The target is a band gap of 1.76 eV, with a tolerance of 0.10 eV. There are 13 crystals that contain bismuth to choose from. We calculate them one at a time, with r2SCAN in VASP. All structures had been relaxed in advance. That relaxation used PBE, a different method. Each candidate has a known mean atomic mass. The following table lists them.

| candidate | structure | mean atomic mass (u) |
|---|---|---|
| KNaBi2O6 | R3 | 57.6 |
| Ba2NbBiO6 | Fm-3m | 67.3 |
| TaBiSe4 | I4_1/a | 117.6 |
| K2BiSbO6 | R3 | 50.5 |
| In3BiAsP | Pm | 109.9 |
| CsBiO2 | C2/c | 93.5 |
| CsZr2BiO6 | P4/mmm | 62.0 |
| AuBi4 | P4/nbm | 206.6 |
| BaSrFeBiSe6 | F-43m | 96.4 |
| KTi2BiO6 | Pmm2 | 44.0 |
| BaRuBi2 | I4/mmm | 164.1 |
| Pt4Bi7Sb | R3 | 197.1 |
| KHf2BiO6 | Pmm2 | 70.1 |

Here is a useful pattern from earlier results. Among crystals that contain bismuth, the band gap is mostly smaller when the mean atomic mass is higher. This guides the search. We start with KNaBi2O6. The calculation gives 1.42 eV. This falls short of the target. Next we look for a lower mean atomic mass. We take KTi2BiO6, whose mean atomic mass is 44.0 u. It yields 3.08 eV. A straight line through the last two results puts the target at a mean atomic mass of about 54.8 u. Of the remaining candidates, K2BiSbO6 comes nearest (50.5 u), and it gives 1.83 eV. This crystal is the one we wanted. The search ends after three runs.